I looked for a crystal among 14 films that contain copper with an electron affinity of 1.94 eV, give or take 0.10 eV. Each candidate was calculated in turn with PBEsol in GPAW 26.7.0. The table below gives the band gap of each candidate, taken from earlier calculations.

| candidate | crystal structure | film | band gap (eV) |
|---|---|---|---|
| Al3Cu2AgO6(100) | C2/m | 19.4 Å | 0.54 |
| Cs4CuRhC4(11-20) | P-3m1 | 5.6 Å | 0.65 |
| SrCu2SiS4(100) | I-42m | 12.3 Å | 1.55 |
| InCuTe2(110) | I-42d | 6.6 Å | 0.25 |
| AlCuO2(100) | Pna2_1 | 7.8 Å | 1.31 |
| In2CuAgS4(100) | I-4 | 14.0 Å | 0.83 |
| MgCuO2(100) | Pmn2_1 | 6.6 Å | 0.45 |
| InCuSe2(11-20) | P3m1 | 8.1 Å | 0.69 |
| GaCu2BSe4(100) | I-4 | 10.8 Å | 0.23 |
| LuCuS2(11-20) | P3m1 | 5.7 Å | 1.23 |
| YCuO2(11-20) | R-3m | 7.0 Å | 2.12 |
| Al2CuSiN4(11-20) | P-6m2 | 6.3 Å | 0.44 |
| CuCl(11-20) | wurtzite | 7.4 Å | 1.36 |
| CuAgBrCl(11-20) | P3m1 | 4.0 Å | 1.48 |

In earlier results for films that contain copper, the electron affinity is mostly smaller when the band gap is larger. This trend guides the choice.

The first candidate is Al3Cu2AgO6(100), and its electron affinity comes out as 5.05 eV. To bring the value down I chose SrCu2SiS4(100), with a larger band gap (1.55 eV). It gives 3.26 eV. Above the target, so I went to a larger band gap. YCuO2(11-20) (2.12 eV) gives 1.87 eV. That matches the target of 1.94 eV within the tolerance, so this crystal is the one, found after three runs.